Out of 13 crystals of space group P3m1, which one comes to a minimum direct gap of 1.66 eV, within 0.10 eV? We check the candidates one after another with r2SCAN in VASP 6.6.1. Before these calculations, the structures had been relaxed with PBE. Here is the known mean atomic mass for each candidate:

| candidate | mean atomic mass (u) |
|---|---|
| La5YO9 | 62 |
| AlGaIn2P4 | 56 |
| CuAgCl2 | 61 |
| HfSnC2 | 80 |
| ZrTi3O8 | 30 |
| Na3Li3P2 | 19 |
| AlGaIn2As4 | 78 |
| Al2InBN4 | 29 |
| Zn5Hg3Te8 | 122 |
| AlIn5N6 | 57 |
| Mg2Cd4TeS5 | 66 |
| SiSn3O8 | 43 |
| AlGaIn2N4 | 48 |

Earlier results for crystals of space group P3m1 offer a useful guide: those with a higher mean atomic mass mostly have a smaller minimum direct gap.

First up is AlGaIn2As4, and its minimum direct gap is 0.17 eV. Since the value falls short, we look for a lower mean atomic mass and choose AlGaIn2N4, with 48 u. Its result is 0.74 eV. The result is below the target, so we turn to a crystal with a lower mean atomic mass, namely Al2InBN4 (29 u), which gives 1.51 eV. The value lies below the target. A crystal with a lower mean atomic mass should help, so Na3Li3P2 (19 u) is next, giving 1.66 eV. That settles it: this crystal is the one we were after.